Using r2SCAN in GPAW 26.7.0, we calculate the degree of spin polarisation near the Fermi level of one candidate at a time, looking among 10 crystals of space group Cmmm for one that gives 92.6 % within 1.0 %.

Here is the mean atomic mass of each candidate, known before the search begins.

| candidate | mean atomic mass (u) |
|---|---|
| Mn4AlInB4 | 40.5 |
| GaFe5 | 58.2 |
| ZnFe5 | 57.4 |
| Ni2PbO3 | 62.1 |
| Al4CoPtRu2 | 70.5 |
| NbVO4 | 34.6 |
| SrNi2O3 | 42.2 |
| Al4CoPtIr2 | 93.3 |
| SrCo2O3 | 42.2 |
| AlInFe4B4 | 40.8 |

For crystals of space group Cmmm, earlier results suggest that a higher mean atomic mass usually goes with a lower degree of spin polarisation near the Fermi level. This helps us decide which candidate to try.

The first candidate is Al4CoPtRu2, and its degree of spin polarisation near the Fermi level comes out as 2.2 %. We are below the target, so we go to Mn4AlInB4, whose mean atomic mass of 40.5 u is lower. This gives 53.4 %. Since the value falls short, we look for a lower mean atomic mass. NbVO4 has 34.6 u, and its result is 92.5 %. We are now close enough to the target of 92.6 %, and this crystal is the one we wanted.